### Minimum direct gap screening of crystals of space group C2/m that contain oxygen against a target value

Using VASP with r2SCAN, the minimum direct gap is calculated for candidates from 11 crystals of space group C2/m that contain oxygen, one at a time, until one reaches 2.09 eV within 0.10 eV. Each structure had already been relaxed with PBE, and these calculations were performed on the resulting geometries. For each candidate, the mean atomic mass is available in advance, as follows.

| candidate | mean atomic mass (u) |
|---|---|
| LaScO3 | 46 |
| Hf2In2O7 | 64 |
| Y4PClO4 | 49 |
| Y2Si2O7 | 31 |
| Mg4HfSiO8 | 31 |
| YAlO3 | 33 |
| In2Si2O7 | 36 |
| Pb6S5O | 118 |
| GaBiO3 | 65 |
| In2Ge2O7 | 44 |
| ZrHfGe2O8 | 45 |

In earlier work on crystals of space group C2/m that contain oxygen, those with a higher mean atomic mass were mostly found to have a smaller minimum direct gap. Candidates are picked with this in mind. Pb6S5O is taken first, and its minimum direct gap is 0.65 eV. Since the result is below the target, Hf2In2O7 is chosen next for its lower mean atomic mass of 64 u. Its result is 3.11 eV. With the value above the target, a candidate with a higher mean atomic mass is needed, and GaBiO3 (65 u) gives 2.12 eV. That matches the target of 2.09 eV to within tolerance, so this crystal is the one sought, found after three runs.